The search looks among 9 films that contain germanium for one with an electron affinity of 4.427 eV, within 0.070 eV. Each candidate is calculated in turn with PBE in the unnamed code.

Earlier calculations provide the band gap of all candidates. They are collected in the table below.

```
candidate           crystal structure              film  band gap (eV)
Li2GeO3(100)                   Cmc2_1             9.7 Å          3.658
GeSn3(11-20)                     P3m1   6.8 Å, H-capped          1.181
GeC(10-10)                   wurtzite  11.3 Å, H-capped          2.583
SiGe3(11-20)                      R3m   8.0 Å, H-capped          1.121
ZnGeN2(11-20)                     R3m             9.7 Å          0.291
Si3Ge2Sn2C3(11-20)                R3m             7.3 Å          0.162
SnGeSiC(11-20)                    R3m             7.5 Å          0.202
GeSn(001)                        Pmma   6.3 Å, H-capped          0.561
Si4Ge2SnC3(11-20)                 R3m             3.5 Å          0.596
```

In films that contain germanium, the band gap and the electron affinity mostly move in opposite directions, as earlier results show. Those with a larger band gap thus tend to have a smaller electron affinity. This guided the search.

The first calculation, for ZnGeN2(11-20), gives 5.049 eV. This lies above the target. A larger band gap is needed. SiGe3(11-20) has 1.121 eV and gives 3.407 eV. A linear estimate from the last two results gives a band gap of about 0.605 eV. The closest remaining crystal is Si4Ge2SnC3(11-20), at 0.596 eV. Its result is 4.036 eV. This falls short of the target. GeSn(001) is chosen next, since its band gap of 0.561 eV is smaller. The result is 4.398 eV. The crystal meets the condition. The search took four runs.